The in-plane stress of Te (P3_121) was calculated with VASP at the PBE+D3(BJ) level for several values of the biaxial strain in the (0001) plane, until a value of 0.74 GPa was reached within 0.08 GPa. The available settings are restricted to -2, -1, +1 and +2 %.

At +1 %, a value of 0.39 GPa was obtained. The value obtained so far was too low. Since more stretching needs more tensile stress, the search moved to +2 %, which gave 0.74 GPa. Agreement within the tolerance was thereby reached after two runs, and the search was ended.